**A target elastic constant C11 among crystals that contain antimony**

The aim is to find, among 12 crystals that contain antimony, one with an elastic constant C11 of 105 GPa, within 10 GPa. Candidates are calculated one by one with SevenNet-0 in SevenNet. Below is the formation energy for each candidate, as found in earlier calculations.

```
candidate    structure  formation energy (eV/atom)
Ga3InSb2P2         R3m                     -0.1963
Sn2Sb2O7         Fd-3m                     -1.4022
Al5SbP2N2          R3m                     -0.4935
In3Sb2P         I4/mmm                      0.0196
AuSbTe2           P3m1                     -0.0802
CsSb2Se6         Fd-3m                     -0.2202
In7Cu4Sb           R3m                      0.0013
AlGa3In2Sb6       P3m1                     -0.1284
ScAl2SbO6           R3                     -2.6313
K2NbSbO6        P4/mmm                     -2.0172
LiSbSe2           R-3m                     -0.6424
Al4Sb3As           R3m                     -0.2445
```

Among crystals that contain antimony, a higher formation energy has mostly gone with a lower elastic constant C11 in earlier results. The choice follows this trend.

1. First: Sn2Sb2O7. Result: 260 GPa.
2. That is too high, so the next candidate has a higher formation energy: AuSbTe2, at -0.0802 eV/atom. It gives 44 GPa.
3. A straight line through the last two results puts the target at a formation energy of about -0.4535 eV/atom. Al5SbP2N2 comes nearest among those left, at -0.4935 eV/atom, and gives 98 GPa.

That matches 105 GPa within the tolerance. The search stops after three runs.